### Selection of a crystal by lattice parameter a from crystals of space group P3m1 that contain phosphorus

Which of 15 crystals of space group P3m1 that contain phosphorus has a lattice parameter a of 3.426 Å, within 0.040 Å? We calculated the lattice parameter a with MACE-MPA-0 in MACE, one candidate at a time.

For all candidates, the mean atomic mass is known in advance, as listed below.

\begin{tabular}{lr}
\hline
candidate & mean atomic mass (u) \\
\hline
In6As3P2N & 82.47 \\
GaBP2 & 35.62 \\
Al2Ga4As5P & 61.54 \\
YGaP2 & 55.14 \\
B3SbAsP & 43.35 \\
BaCd2SbP & 102.98 \\
GaIn3As2P2 & 78.25 \\
In3AsPN & 77.39 \\
Al2Ga4PN5 & 36.16 \\
ZnSnAsP & 72.50 \\
AlBPN & 20.69 \\
Ga3AsPN & 54.85 \\
GaBPN & 31.38 \\
GaInAsP & 72.61 \\
B3AsP2 & 28.22 \\
\hline
\end{tabular}

Earlier results for crystals of space group P3m1 that contain phosphorus show that those with a higher mean atomic mass mostly have a larger lattice parameter a. This trend was used to guide the choice among the candidates.

We began with B3AsP2, for which the lattice parameter a is 3.269 Å. To raise the result, we selected a crystal with a higher mean atomic mass: Al2Ga4PN5, at 36.16 u. Its calculation yields 3.275 Å. The value lies below the target. The next candidate, B3SbAsP, has a higher mean atomic mass of 43.35 u and gives 3.447 Å. With 3.447 Å, B3SbAsP meets the target of 3.426 Å after three runs.